# Finding the biaxial strain in the (001) plane that gives K2Ag2TeSe (P4mm) a chosen maximum zone-centre phonon frequency without LO shift

At which biaxial strain in the (001) plane does the maximum zone-centre phonon frequency without LO shift of K2Ag2TeSe (P4mm) reach 146.04 cm⁻¹, within 0.50 cm⁻¹? This section answers the question with PBEsol calculations in VASP. You may choose only among -1, 0, +1 and +2 %, since no other settings can be run.

As a starting point, we take 0 %. The result is 142.23 cm⁻¹.
This is too low, and a single run does not show which way to go. So a second run is made at +1 %. It gives 138.65 cm⁻¹.
From the last two runs, a linear estimate gives about -1.1 %. The run at -1 %, the nearest setting available, yields 145.94 cm⁻¹.
Since this is close enough to 146.04 cm⁻¹, the search is complete.